## Which of the crystals that contain selenium has the wanted minimum direct gap

Which of 16 crystals that contain selenium comes to a minimum direct gap of 1.9 eV, within 0.1 eV, is found by calculating the candidates one after another with r2SCAN+D4 in VASP. The atomic positions and cell shapes come from an earlier relaxation with r2SCAN, a different method from the one used for the values themselves.

The mean atomic mass of every candidate is already known and is listed in the table below.

```json
[
  {"candidate": "MgZnSe2", "structure": "R3m", "mean atomic mass (u)": 61.9},
  {"candidate": "MgCd7Se2S6", "structure": "P3m1", "mean atomic mass (u)": 72.6},
  {"candidate": "KAg3Se2", "structure": "C2/m", "mean atomic mass (u)": 86.8},
  {"candidate": "Mg3Zn2CdSe6", "structure": "P3m1", "mean atomic mass (u)": 65.8},
  {"candidate": "LaCuSeO", "structure": "P4/nmm", "mean atomic mass (u)": 74.4},
  {"candidate": "MgZn7Se2S6", "structure": "P3m1", "mean atomic mass (u)": 52.0},
  {"candidate": "Cd2SeS", "structure": "P4/nmm", "mean atomic mass (u)": 84.0},
  {"candidate": "Zn3CdTeSeS2", "structure": "Cm", "mean atomic mass (u)": 72.4},
  {"candidate": "MgZnCd2Se4", "structure": "Amm2", "mean atomic mass (u)": 78.8},
  {"candidate": "CdSe", "structure": "wurtzite", "mean atomic mass (u)": 95.7},
  {"candidate": "Cd3TeSe2", "structure": "P6_3mc", "mean atomic mass (u)": 103.8},
  {"candidate": "Zn2SeS", "structure": "Cm", "mean atomic mass (u)": 60.4},
  {"candidate": "Zn5Te3Se2", "structure": "Cm", "mean atomic mass (u)": 86.8},
  {"candidate": "MgAu2SiSe3S", "structure": "Cm", "mean atomic mass (u)": 89.4},
  {"candidate": "Cd5Te3Se2", "structure": "Cm", "mean atomic mass (u)": 110.3},
  {"candidate": "Mg5Te3Se2", "structure": "Cm", "mean atomic mass (u)": 66.2}
]
```

Previous results for crystals that contain selenium point to a pattern. Those with a higher mean atomic mass tend to have a smaller minimum direct gap, and this pattern steers the search. The calculation for KAg3Se2, the first candidate, gives 0.4 eV. Since the value falls short, the search moves to MgZn7Se2S6, whose mean atomic mass of 52.0 u is lower. It gives 2.2 eV. A straight line through the last two results puts the target at a mean atomic mass of about 57.8 u. Of the candidates left, Zn2SeS comes nearest (60.4 u), and it gives 2.2 eV. Too high, so we move to a higher mean atomic mass. The choice is Mg5Te3Se2, whose mean atomic mass is 66.2 u, and its result is 2.8 eV. Contrary to what the mean atomic mass suggested, Mg5Te3Se2 takes the result further from the target. The rule of thumb has its limits, and we carry on. To bring the value down toward the target, we take Cd2SeS, with a higher mean atomic mass of 84.0 u. Its result is 1.0 eV. A linear estimate from the two latest results suggests a mean atomic mass of roughly 75.1 u. Among those not yet tried, LaCuSeO is nearest, with 74.4 u. Its result is 1.9 eV. With this, the target of 1.9 eV is met within the tolerance, and the search among the crystals is over.